# A wanted effective electron mass among crystals of space group C2/m that contain sulfur: search notes

Among 10 crystals of space group C2/m that contain sulfur, I want the one whose effective electron mass comes to 0.258 mₑ within 0.030 mₑ. The effective electron mass is calculated with r2SCAN+rVV10 in VASP 6.6.1, candidate by candidate.

From earlier calculations I already have the band gap of each candidate:

| candidate | band gap (eV) |
|---|---|
| TiPtS4 | 0.451 |
| ZrPtS4 | 0.756 |
| Hg3Bi2S2Cl8 | 3.374 |
| HfPtS4 | 0.776 |
| PtSnS4 | 1.005 |
| Mg3Bi2S2Cl8 | 2.227 |
| CoBiS3 | 0.475 |
| Zn3Bi2S2Cl8 | 3.001 |
| Cd3Bi2S2Cl8 | 2.994 |
| Bi4Sb2Te8S | 0.408 |

For crystals of space group C2/m that contain sulfur, earlier results suggest that the effective electron mass is mostly larger where the band gap is larger. I pick candidates on that basis.

I start with HfPtS4: 0.398 mₑ. That is above the target. I move to a smaller band gap and take Bi4Sb2Te8S (0.408 eV), which gives 0.122 mₑ. A straight line through the last two results puts the target at a band gap of about 0.589 eV. Of the candidates left, CoBiS3 is nearest (0.475 eV), and it gives 0.243 mₑ. That is the one. I stop here.